This section determines the biaxial strain in the (010) plane at which the mean nearest-neighbour distance of Ti3NbSi2C2 (Pmm2) equals 2.2673 Å to within 0.0004 Å, using PBEsol calculations in VASP. Only the settings -0.5, 0, +0.5 and +1 % are accessible to the calculations.

At +1 %, the first calculation yields 2.2719 Å. The current value is too high. It is known that stretching a crystal usually moves its atoms apart. The search therefore moves to 0 %, which yields 2.2675 Å. The result is within the tolerance, so the search is complete after two runs.